# Finding the shear strain between [11-20] and [1-100] that gives Ni2RuSi6 (P-3m1) a chosen mean nearest-neighbour distance

We want to find the shear strain between [11-20] and [1-100] at which the mean nearest-neighbour distance of Ni2RuSi6 (P-3m1) comes to 2.3702 Å, to within 0.0004 Å, and use PBE calculations in VASP 6.6.1 for this purpose. Runs exist for 0, +1.5, +3 and +4.5 % and for no other settings, so the question has to be answered on this grid.

The search begins at +4.5 %, where the value is 2.3613 Å.

Since the first run, made at the end of the range, gave a value that was too low, every setting that could raise it lies on the same side. We take +1.5 % next and find 2.3676 Å.

Drawing a straight line through the last two results, we expect the target near +0.3 %. We run the closest available setting, 0 %, and obtain 2.3700 Å.

The result therefore meets the target of 2.3702 Å within the tolerance, and we end the search.